This section determines the thickness of a hydrogen-capped film with (111) faces at which the minimum direct gap of Si (diamond) reaches 1.57 eV, within 0.01 eV. The question is answered by calculations with PBE in ABINIT. Only the settings 9.5, 12.6, 15.8 and 18.9 Å are accessible to calculation.

A first calculation is carried out at 12.6 Å and returns 1.66 eV.

The result lies above the target. Since one run alone does not show which way to go, a further calculation follows at 9.5 Å. It yields 1.75 eV.

The previous run departed further from the target. The search accordingly continues at 15.8 Å, in the opposite direction, and returns 1.60 eV.

The last run approached the target but did not reach it. Continuing in the same direction, a calculation at 18.9 Å returns 1.57 eV.

The target is thereby reached within the tolerance, and the search closes after four runs.